**Setting the effective electron mass of Al2Ga4As5P (Cm) by varying the biaxial strain in the (100) plane**

We ask at which biaxial strain in the (100) plane the effective electron mass of Al2Ga4As5P (Cm) reaches 0.11 mₑ, within 0.01 mₑ. We answer this with r2SCAN calculations in GPAW. We used structures relaxed previously with PBEsol. Calculations are available only at -1.5, 0, +1.5 and +3 %.

At 0 %, the first calculation yields 0.14 mₑ.

This value is too high. One run does not show the direction, so we try -1.5 %. It gives 0.17 mₑ.

The last two runs define a straight line. This line meets the target at about +1.5 %. We use +1.5 %, the nearest available setting, and obtain 0.11 mₑ.

This agrees with the target within the tolerance, and the search ends.